The question addressed here is at which thickness of a film with (001) faces the surface energy of Ti2O3 (Pnma) comes to 1.455 J/m² within 0.010 J/m². Calculations with SevenNet-l3i5 in SevenNet 0.13.0 provide the answer. Runs can be carried out at 4.1, 8.2, 12.3 and 16.4 Å, and at no other setting.

Starting at 16.4 Å, the calculation returns 1.576 J/m². The value from the first run, made at the end of the available range, is too high. The search accordingly moves to the settings that remain on one side, beginning with 8.2 Å, which gives 1.450 J/m². The target of 1.455 J/m² is thereby met within the tolerance, and the search ends after two runs.